### Which of the crystals that contain lithium comes closest to a target heat capacity at 300 K

Here the task is to pick, out of 16 crystals that contain lithium, one whose heat capacity at 300 K is 22.58 J/(K·mol of atoms), within 0.20 J/(K·mol of atoms). Each candidate is run separately with PET-OMAD-S in UPET 0.3.1.

The mean atomic mass is already known for every candidate, as listed below.

```
candidate,structure,mean atomic mass (u)
Li2InPt,F-43m,81
Li2S,antifluorite,15
LiMgPtSn,F-43m,86
LiMgN,half-Heusler,15
LiSc3Pd4,Im-3m,71
LiGaSe2,I-42d,59
LiHF2,R-3m,11
LiBr,rock salt,43
LiInSn,half-Heusler,80
Li2MgZnAs2,P-4m2,42
Li4SeS,P4/mmm,23
LiBeP,P4/nmm,16
Li2InRh,F-43m,58
LiMgP,half-Heusler,21
LiYS2,R-3m,40
LiAl,Fd-3m,17
```

Earlier results for crystals that contain lithium show that those with a higher mean atomic mass mostly have a higher heat capacity at 300 K, which helps guide the choice. I began with LiMgN and got a heat capacity at 300 K of 18.53 J/(K·mol of atoms). With the last result too low, LiGaSe2 follows (mean atomic mass 59 u, which is higher), and it gives 22.94 J/(K·mol of atoms). Drawing a straight line through the last two points, the target sits near a mean atomic mass of 55 u. The closest remaining candidate is Li2InRh at 58 u, which gives 22.59 J/(K·mol of atoms). With that, the search is over, since this crystal meets the target within tolerance.